# Target minimum direct gap within crystals that contain oxygen

Target: a minimum direct gap of 4.288 eV, within 0.100 eV, among 15 crystals that contain oxygen. Calculations run one candidate at a time, with HSE06 in Quantum ESPRESSO. Before these runs, all structures were relaxed using PBEsol. The mean atomic mass is already known for every candidate and is listed below.

| candidate | structure | mean atomic mass (u) |
|---|---|---|
| SiO2 | P6_322 | 20 |
| Li3PO4 | Pmn2_1 | 14 |
| KCaZrTaO6 | F-43m | 45 |
| KTaO3 | cubic perovskite | 54 |
| Ti2SiO6 | C2 | 24 |
| SiO2 | P4_12_12 | 20 |
| KLaTi2O6 | P4/mmm | 37 |
| TiO2 | P2_1/c | 27 |
| CuScO2 | P6_3/mmc | 35 |
| ScAgO2 | P6_3/mmc | 46 |
| KPCO | R3m | 25 |
| BaSrTi2O6 | Imm2 | 42 |
| TiO2 | P6_222 | 27 |
| ZrO2 | I4_1/amd | 41 |
| KScO2 | R-3m | 29 |

For crystals that contain oxygen, earlier calculations found a smaller minimum direct gap mostly where the mean atomic mass is higher. The next candidate is picked on that basis.

1. Starting with KScO2: 5.844 eV.
2. Since the value is too high, ZrO2 is tried next for its higher mean atomic mass of 41 u. It gives 5.773 eV.
3. That is too high, so the next candidate should have a higher mean atomic mass: KTaO3, with 54 u, which gives 3.654 eV.
4. A linear estimate from the last two results points to a mean atomic mass near 50 u. The closest remaining candidate is ScAgO2, at 46 u, which gives 4.206 eV.

The search ends here, with this crystal as the answer.